# Screening crystals of three elements for a target mean nearest-neighbour distance

Among 14 crystals of three elements, a crystal with a mean nearest-neighbour distance of 2.1537 Å, within 0.0400 Å, is sought. The candidates are calculated individually with LDA in SIESTA 5.4.2. The table below gives the known mean atomic mass for every candidate.

<table>
<tr><th>candidate</th><th>mean atomic mass (u)</th></tr>
<tr><td>Zn5HgTe6 (Pm)</td><td>107.8</td></tr>
<tr><td>W2Te3Se (P3m1)</td><td>138.2</td></tr>
<tr><td>K2SiO3 (Cmcm)</td><td>25.7</td></tr>
<tr><td>Cu3SbS4 (I-42m)</td><td>55.1</td></tr>
<tr><td>YInCu2 (Heusler)</td><td>82.7</td></tr>
<tr><td>Pt8Si3Ge (Pm)</td><td>143.1</td></tr>
<tr><td>Bi8TeSe3 (P3m1)</td><td>169.7</td></tr>
<tr><td>SrPtAs (P6_3/mmc)</td><td>119.2</td></tr>
<tr><td>PbZrO3 (P4mm)</td><td>69.3</td></tr>
<tr><td>InAg3Se2 (Pmmm)</td><td>99.4</td></tr>
<tr><td>VSn3O8 (Immm)</td><td>44.6</td></tr>
<tr><td>ScInSe3 (P6_3/mmc)</td><td>79.3</td></tr>
<tr><td>NbRuO4 (Pmn2_1)</td><td>43.0</td></tr>
<tr><td>Pb8Se5S3 (P2/m)</td><td>134.3</td></tr>
</table>

For crystals of three elements, previous results indicate that the mean nearest-neighbour distance is mostly larger where the mean atomic mass is higher. The choice of candidates is guided accordingly. The first result, for ScInSe3, is 2.6203 Å. The value lies above the target. Moving to a lower mean atomic mass, the next choice is K2SiO3 (mean atomic mass: 25.7 u), with the result 2.0144 Å. From the last two results, a straight line indicates a mean atomic mass of roughly 38.0 u. NbRuO4, whose mean atomic mass of 43.0 u is nearest among those left, gives 1.9321 Å. For NbRuO4, the result departs from the target despite the trend, which indicates that factors other than mean atomic mass play a part. The search goes on. Since the value falls short of the target, the next candidate has a higher mean atomic mass. This is PbZrO3 (69.3 u), which yields 2.1343 Å. This is the crystal that was sought, and the search ends here.